Matching a target minimum direct gap within crystals of three elements

The task is to find, among 16 crystals of three elements, one with a minimum direct gap of 3.192 eV ± 0.100 eV. The candidates are calculated one after another with HSE06 in VASP. The structures were not relaxed with the method used here but were obtained earlier with r2SCAN+D3(BJ).

For all candidates the mean atomic mass is known in advance:

| candidate | structure | mean atomic mass (u) |
|---|---|---|
| ZnHgSe2 | R3m | 105.98 |
| ZrSnSe4 | P-3m1 | 87.64 |
| Mo2Se3S | Pmn2_1 | 76.81 |
| Bi4Te3S3 | R3m | 131.49 |
| SrPbBr4 | P4/nmm | 102.41 |
| HfSeS | P3m1 | 96.51 |
| ZrSn3Se8 | P-3m1 | 89.93 |
| Sb6Te7Se2 | C2/m | 118.78 |
| Bi2Te2S | R-3m | 141.04 |
| W3MoS8 | Imm2 | 75.33 |
| Sb2TeSe2 | R-3m | 105.81 |
| ScAlTe3 | P3m1 | 90.95 |
| ScSbTe3 | P3m1 | 109.90 |
| ZrNCl | R-3m | 46.89 |
| In4Se3S | P3m1 | 91.03 |
| ZrSnS4 | P-3m1 | 56.36 |

For crystals of three elements, earlier results suggest that a higher mean atomic mass usually comes with a smaller minimum direct gap, so the choice follows that trend.

We start with ZrSn3Se8, which gives 0.873 eV.

The result is below the target. The next candidate should have a lower mean atomic mass, and ZrNCl (mean atomic mass 46.89 u) gives 3.207 eV.

Its result lies within the tolerance, so this is the crystal that was looked for.